The question here is which of 13 crystals that contain chlorine has an effective electron mass of 2.80 mₑ, within 0.10 mₑ. The effective electron mass is calculated for one candidate at a time with r2SCAN+rVV10 in the unnamed code. Listed in the following table is the band gap of each candidate, as obtained in earlier calculations.

```
candidate             band gap (eV)
Cs2Pb2I3Cl3 (P-4m2)             1.9
BaSrCa2N2Cl2 (R3m)              1.7
Ba2SiN2Cl2 (C2/m)               3.1
Rb3W2Cl9 (P6_3/mmc)             1.3
BaCaNCl (R3m)                   1.9
Ga2NCl (P-6m2)                  0.4
PbHCl2 (P2_1/c)                 1.0
TiGaCl6 (R3)                    0.5
CsTl3Sn2Cl12 (P-4m2)            2.9
Th2BrN2Cl (P2_1/m)              2.8
Sc2Cl3F3 (P-6m2)                2.5
RbKAl2Cl8 (Cmmm)                4.4
TeH5C9ClO (P-1)                 1.0
```

Among crystals that contain chlorine, a larger band gap has mostly gone with a smaller effective electron mass in earlier results, and the choice of candidates follows this.

1. For Ba2SiN2Cl2, the first candidate, the effective electron mass comes out as 0.50 mₑ.
2. Since the value is too low, a crystal with a smaller band gap is chosen next. This is BaSrCa2N2Cl2, with 1.7 eV, and it gives 0.76 mₑ.
3. Next comes TiGaCl6, chosen for its smaller band gap of 0.5 eV because the last result was too low, and it yields 2.85 mₑ.

The tolerance is satisfied, which identifies this crystal as the one the search was looking for.